The question is which of 13 crystals of four elements has a formation energy of -1.1050 eV/atom, within 0.0700 eV/atom. It is answered by calculating the formation energy of the candidates one by one, with PBEsol in VASP. The table below gives the mean nearest-neighbour distance for each candidate, as obtained in earlier calculations.

| candidate | structure | mean nearest-neighbour distance (Å) |
|---|---|---|
| Pb5Te2SeS2 | I4mm | 2.93 |
| Cs2SnBr2Cl4 | I4/mmm | 2.77 |
| MgZnCd3Te5 | R3m | 2.75 |
| Si2GeSnO8 | Cmm2 | 1.82 |
| HfTi2Pb3Se9 | Cmmm | 2.59 |
| Li2TaOsSe6 | R3 | 2.48 |
| CaCuPbO4 | I4mm | 2.02 |
| AlTlSeS | R3m | 2.67 |
| YAlIn2O6 | R3 | 2.01 |
| CsRbPdCl6 | F-43m | 2.59 |
| Li4YNbN4 | P2/m | 2.04 |
| Pd4Bi4TeSe3 | R3 | 2.66 |
| CaAlSiH | P3m1 | 2.09 |

Earlier results for crystals of four elements show that those with a larger mean nearest-neighbour distance mostly have a higher formation energy. This is used to guide the choice of the next candidate. The first candidate is Pd4Bi4TeSe3, for which a formation energy of -0.3786 eV/atom is obtained. A smaller mean nearest-neighbour distance should bring the value down, so Li2TaOsSe6 is chosen, with 2.48 Å. Its result is -0.4923 eV/atom. The value is too high. The next candidate is therefore CaAlSiH, whose mean nearest-neighbour distance of 2.09 Å is smaller, and -0.4263 eV/atom is found for it. For CaAlSiH, the result moved away from the target rather than towards it. It can be seen that mean nearest-neighbour distance is not the only thing that matters. The search is therefore carried on. A smaller mean nearest-neighbour distance should bring the value down, so Si2GeSnO8 is chosen, with 1.82 Å. Its result is -2.2191 eV/atom. A straight line through the last two results puts the target at a mean nearest-neighbour distance of about 1.99 Å. Of the remaining candidates, YAlIn2O6 comes nearest, with 2.01 Å, and gives -2.4668 eV/atom. With YAlIn2O6, the search has moved away from the target, contrary to the rule of thumb. Mean nearest-neighbour distance is thus only a rough guide, and further candidates are tried. A larger mean nearest-neighbour distance should bring the value up, so Li4YNbN4 is chosen, with 2.04 Å. Its result is -1.0564 eV/atom. Since the result is close enough to the target, -1.1050 eV/atom, this crystal is taken as the answer.